# Tuning the volume per atom of W2SeS3 (P-3m1) by biaxial strain in the (0001) plane

Calculations with PBE+D3(BJ) in the unnamed code are used to find a suitable biaxial strain in the (0001) plane for W2SeS3 (P-3m1). The target is a volume per atom of 17.7 Å³. The tolerance is 0.1 Å³. Runs are possible only at the following settings: -1.2, 0, +1.2 and +2.4 %.

The starting setting is 0 %. The calculated value there is 18.0 Å³.

The current value is too high. It is known that stretching a crystal usually gives it more volume. The search therefore moves to -1.2 %, which gives 17.7 Å³.

The result is close enough to the target. The search finishes after two runs.